We searched for the biaxial strain in the (0001) plane that brought the minimum direct gap of Al4Se3S (P3m1) to 3.145 eV, to within 0.020 eV, using HSE06@PBE calculations in GPAW. All crystal structures had been relaxed beforehand using PBE+D3(BJ). Only a fixed set of settings was available for the simulations: -0.8, 0, +0.8 and +1.6 %.

A first calculation at 0 % yielded 3.059 eV. The value was below the target, but one run gave no direction, so the next was made at +1.6 %, giving 2.659 eV.

Since the last step had gone the wrong way, a run at −0.8 %, on the opposite side, followed. It gave 3.135 eV. The value was within the tolerance of the target, which ended the search after three runs.